Finding the right share of Te replaced by S for a chosen lattice parameter b in ZnHg2Te3 (Imm2)

The task is to find the share of Te replaced by S at which ZnHg2Te3 (Imm2) has a lattice parameter b of 13.110 Å, within 0.070 Å, using PET-MAD-S 1.6 calculations in UPET 0.3.1. Here the choice is restricted: a run can be set up at 0, 33.3, 66.7 and 100 %, but nowhere else.

A first calculation is made at 0 %. It returns 13.568 Å. With the first run at a limit of the range and its value too high, the remaining candidates all lie on one side. Trying 66.7 % next gives 12.510 Å. Drawing a straight line through the last two results points to roughly 29 %. The closest setting on offer, 33.3 %, yields 13.074 Å. Done: 33.3 % gives 13.074 Å, which meets the target after three runs.